## Tuning the band gap of GeSnO4 (I4_1md) through the share of Ge replaced by Si

We look for the share of Ge replaced by Si that gives GeSnO4 (I4_1md) a band gap of 1.45 eV, within 0.07 eV, using LDA calculations in SIESTA. Before these calculations, the crystal structures were relaxed with PBE. The available runs cover 0, 25, 50, 75 and 100 % and nothing in between.

At 100 %, the first calculation yields 1.86 eV. An extreme setting was tried first, and the result was too high. The settings on the far side of it do not exist, so the search turns to 75 %. This run gives 1.42 eV. With the target reached within the tolerance, no further runs are needed. In total the search took two runs. By interpolation between the runs, the setting for exactly 1.45 eV is roughly 76.7 %.